The task is to find which of 10 crystals of the CsCl type has a maximum zone-centre phonon frequency without LO shift of 307.2 cm⁻¹, within 9.0 cm⁻¹. The maximum zone-centre phonon frequency without LO shift is calculated for one candidate at a time, with PET-MAD-S 1.6 in UPET.

Earlier calculations give the bulk modulus of each candidate. The table lists them.

| candidate | bulk modulus (GPa) |
|---|---|
| MgAg | 65.20 |
| AlRu | 200.15 |
| LaZn | 43.05 |
| TiRu | 167.17 |
| MgNi | 86.34 |
| LuMg | 44.76 |
| ZrRu | 140.61 |
| LuHg | 76.00 |
| CsBr | 13.56 |
| HfRu | 152.11 |

Among crystals of the CsCl type, a higher bulk modulus mostly goes with a higher maximum zone-centre phonon frequency without LO shift. Earlier results show this. The choice of candidate follows from it.

A first calculation for AlRu gives 320.1 cm⁻¹.

That is too high. The next candidate has a lower bulk modulus. It is HfRu, with a bulk modulus of 152.11 GPa. It gives 156.5 cm⁻¹.

The result is too low. Next comes TiRu, with a higher bulk modulus of 167.17 GPa. Its value is 218.5 cm⁻¹.

The search ends without a match. The results so far and the search rule put the wanted bulk modulus between 167.17 GPa and 200.15 GPa. No untried candidate falls in that range. The closest result came from AlRu, at 320.1 cm⁻¹. The search took three runs.